# Finding the share of Br replaced by Cl at which CsSnBr3 (Pnma) reaches a chosen maximum zone-centre vibration frequency

We wish to determine the share of Br replaced by Cl that brings the maximum zone-centre vibration frequency of CsSnBr3 (Pnma) to 171.47 cm⁻¹, to within 2.00 cm⁻¹. The calculations are made in the unnamed code with PBEsol. The calculations can be carried out only at the following settings: 0, 16.7, 58.3, 91.7 and 100 %.

Our starting point is 58.3 %, which gives 257.40 cm⁻¹.

Because the value is too high and one run gives no sense of direction, we make a second run, at 16.7 %. This gives 175.58 cm⁻¹.

Since the last step brought us closer without reaching the target, we continue in the same direction to 0 %. The result is 170.72 cm⁻¹.

With this result the target is met within the tolerance. In total the search required three runs.

Each run mentioned in this section appears in the table below, in chronological order.

| share replaced (%) | max. vibration at Γ (cm⁻¹) |
|---|---|
| 58.3 | 257.40 |
| 16.7 | 175.58 |
| 0 | 170.72 |